## Tuning the minimum optical phonon frequency of GeS (single layer) by biaxial strain in its plane

This experiment determines, with PBE in GPAW 26.7.0, the biaxial strain in its plane at which GeS (single layer) has a minimum optical phonon frequency within 0.4 cm⁻¹ of 81.8 cm⁻¹. The available settings are limited to -2, -1, 0, +1 and +2 %, and each run uses one of these.

The first run is made at 0 % and gives 86.2 cm⁻¹. The result lies above the target. A single run cannot indicate the direction of change, so a second is made at +1 %, returning 88.1 cm⁻¹. The last two runs, joined by a straight line, place the target at about −2.3 %. At −2 %, the nearest setting available, the result is 81.6 cm⁻¹. With this result inside the tolerance, the search is concluded.